We ask which of 12 gallium vacancies in crystals that contain sulfur has a defect formation energy of 2.58 eV, within 0.09 eV. We compute the defect formation energy for one candidate at a time with PBEsol in GPAW. The table gives the outward shift of the neighbours of the candidates, taken from earlier calculations.

\begin{tabular}{lrrr}
\hline
candidate & crystal structure & defect & mean outward shift of neighbours (Å) \\
\hline
LiGaS2 & P3m1 & Ga vacancy, cell of 35 atoms & -0.2 \\
Ga2CS & R3m & Ga vacancy (3-fold site), cell of 27 atoms & 0.3 \\
Ga2SeS & – & Ga vacancy (next to 1 Ga and 3 S), sheet, cell of 35 atoms & -0.6 \\
Ga8Se5S3 & – & Ga vacancy (site 1 of 8), sheet, cell of 31 atoms & -0.3 \\
AlGa5Se3S3 & – & Ga vacancy (next to 1 Al, 2 S and 1 Se), sheet, cell of 35 atoms & -0.4 \\
GaInSeS & – & Ga vacancy, sheet, cell of 35 atoms & -0.6 \\
AgGaS2 & I-42d & Ga vacancy, cell of 31 atoms & -0.1 \\
MnGa2S4 & I-4 & Ga vacancy (site 1 of 2), cell of 34 atoms & 0.0 \\
LiGa2CuS4 & I-42m & Ga vacancy, cell of 31 atoms & -0.2 \\
CsGaS2 & C2/c & Ga vacancy, cell of 31 atoms & -0.1 \\
GaS & – & Ga vacancy, sheet, cell of 35 atoms & -0.3 \\
Ga4TeSeS2 & – & Ga vacancy (next to 1 Ga, 2 S and 1 Te), sheet, cell of 31 atoms & -0.3 \\
\hline
\end{tabular}

Among gallium vacancies in crystals that contain sulfur, those with a larger outward shift of the neighbours mostly have a higher defect formation energy, according to earlier results. The search uses this trend.

Our first candidate, the Ga vacancy in CsGaS2, yields 4.07 eV.

Since the value is above the target, we try the Ga vacancy in AlGa5Se3S3, with a smaller outward shift of the neighbours of -0.4 Å. This gives 2.27 eV.

The result is too low. We therefore pick a crystal with a larger outward shift of the neighbours: the Ga vacancy in Ga8Se5S3, at -0.3 Å. It gives 2.64 eV.

It matches 2.58 eV within the tolerance. The search ends after three runs.